Finding the shear strain between [1-100] and [0001] that gives SrEuAsI (R3m) a chosen mean nearest-neighbour distance

The question is at which shear strain between [1-100] and [0001] the mean nearest-neighbour distance of SrEuAsI (R3m) reaches 3.0579 Å, within 0.0040 Å. Calculations with PBEsol in VASP are used to answer it. Calculations are available only at 0, +2.25, +4.5 and +6.75 %.

At 0 %, the first calculation gives 3.0873 Å. The opening run, at an outermost setting, returned a value above the target. All remaining candidates lie on one side of it. The search continues with +2.25 %, which gives 3.0661 Å. Since the last step fell short, the setting is pushed further to +6.75 %. The result is 3.0210 Å. Since the target falls between the values at +2.25 % and +6.75 %, the next setting is +4.5 %. The result is 3.0440 Å. A linear interpolation between the results for +2.25 % and +4.5 % reaches the target of 3.0579 Å at about +3.1 %. That point lies between two available settings. Neither of them meets the tolerance. The closest result is 3.0661 Å, for +2.25 %.